We seek the pressure at which PtSnSe2S2 (Pm) has a volume per atom of 18.618 Å³, within 0.200 Å³. The answer comes from LDA calculations in VASP 6.6.1. We can compute results at 0, 2, 4 and 8 GPa, and at no other setting.

A first run at 0 GPa gives 20.545 Å³. The value so far is too high. It is known that pressure lowers the volume per atom. The next run therefore used 4 GPa and gave 19.098 Å³. The last step went the right way but not far enough. So the next run is at 8 GPa, further on. It gives 18.279 Å³. No setting meets the target of 18.618 Å³. It falls between the results for 4 GPa and 8 GPa, which are neighbours. Both miss the tolerance. 8 GPa comes closest, at 18.279 Å³. Linear interpolation places the target near 6.3 GPa.

The table below lists all runs in the order they were made.

| pressure (GPa) | volume per atom (Å³) |
|---|---|
| 0 | 20.545 |
| 4 | 19.098 |
| 8 | 18.279 |